Tuning the lattice parameter a of Ba2Sn3PbO9 (P4/mmm) by pressure

The target is a lattice parameter a of 4.079 Å for Ba2Sn3PbO9 (P4/mmm), with a tolerance of 0.004 Å. We vary the pressure and compute each setting with r2SCAN in VASP. Runs are possible only at 0, 2.5, 5, 7.5 and 10 GPa, and the search therefore stays within this set.

We start at 0 GPa and obtain 4.118 Å. The current value is too high. Since pressure usually shortens the lattice parameters, the search moves to 2.5 GPa, which gives 4.098 Å. The last two runs define a line that meets the target at roughly 4.9 GPa. We take the nearest setting, 5 GPa, and get 4.079 Å. The result meets the target of 4.079 Å within the tolerance, so the search stops here.